We are looking among 12 crystals that contain germanium for one with a minimum direct gap of 4.39 eV, give or take 0.20 eV. Candidates are calculated one by one with PBEsol in VASP 6.6.1. We did not relax the structures in this step. That had already been done with PBE.

We already have the mean atomic mass for all candidates, as shown in the table.

| candidate | structure | mean atomic mass (u) |
|---|---|---|
| Si4Ge5Sn | I-4m2 | 59.4 |
| SrCaGe | Pnma | 66.8 |
| GeSn2Te2Se | P3m1 | 107.4 |
| MgZnGe4O10 | Amm2 | 33.8 |
| ZnCdGeO4 | Pmma | 44.9 |
| K2Li2GeSe4 | Fddd | 53.4 |
| Si3Ge3N8 | R-3m | 29.6 |
| SiGeO4 | Cm | 27.5 |
| TiGe2N4 | R3m | 35.6 |
| HfGe5N8 | I-4 | 46.7 |
| Zr2GeO6 | C2 | 39.0 |
| MgZn2GeO4 | P-42m | 36.5 |

Among crystals that contain germanium, those with a higher mean atomic mass mostly have a smaller minimum direct gap, judging by earlier results. That shapes which candidate we try. For the first candidate, MgZn2GeO4, the minimum direct gap is 1.14 eV. Since the value is too low, we try SiGeO4, which has a lower mean atomic mass of 27.5 u. Result: 4.29 eV. The search is done, since this crystal is the match. Total: two runs.